# Finding the share of Nb replaced by W that sets the bulk modulus of Nb (bcc)

The goal is a bulk modulus of 252 GPa for Nb (bcc), within 7 GPa. We vary the share of Nb replaced by W and calculate with PBEsol in Quantum ESPRESSO 7.5. Calculations are available only at 0, 25, 50, 75 and 100 %.

The first run, at 0 %, gives 183 GPa. The search began at an end of the available settings. That result falls short of the target. The next candidate is 25 %, on the only side left. It yields 215 GPa. Drawing a straight line through the last two results points to about 54 %. At the nearest setting, 50 %, the result is 252 GPa. The result lies within the tolerance. The search ends after three runs.